### Search for the share of Pd replaced by Pt at which CrPd4 (I4/m) reaches a given lattice parameter a

Goal: a lattice parameter a of 6.1524 Å for CrPd4 (I4/m), within 0.0010 Å, by varying the share of Pd replaced by Pt. All runs use r2SCAN in the unnamed code. Runs are possible only at 0, 25, 62.5, 75 and 100 %.

The search starts at 100 % with a result of 6.1806 Å. The value from the first run, made at an end of the range, is too high. The settings left all lie on one side. The next run uses 75 % and yields 6.1717 Å. Drawing a straight line through the last two runs puts the target at about 21 %. The run at 25 %, nearest to it, gives 6.1571 Å. From a straight line through the last two results, the target lies near 9 %. At 0 %, the closest available setting, the result is 6.1531 Å. The tolerance is met, which completes the search after four runs.